### Determination of the biaxial strain in the (100) plane at which Fe3C (Pnma) attains a prescribed density

At which biaxial strain in the (100) plane does the density of Fe3C (Pnma) come to 7.97 g/cm³, within 0.02 g/cm³? Calculations with MACE-MPA-0, carried out in MACE, are used to answer this. Only the settings -1.5, -0.75, 0, +0.75 and +1.5 % are available for the runs.

The first run, at +1.5 %, gives 7.66 g/cm³. It is known that stretching a crystal usually lowers its density. As the value so far is too low, the next setting lies on the side this indicates, and the run at 0 % gives 7.82 g/cm³.

Taking the last two runs and assuming a straight line, the target is expected near −1.41 %. The nearest possible setting is −1.5 %, and it gives 7.98 g/cm³. This lies within the tolerance of the target value, and no further runs are needed.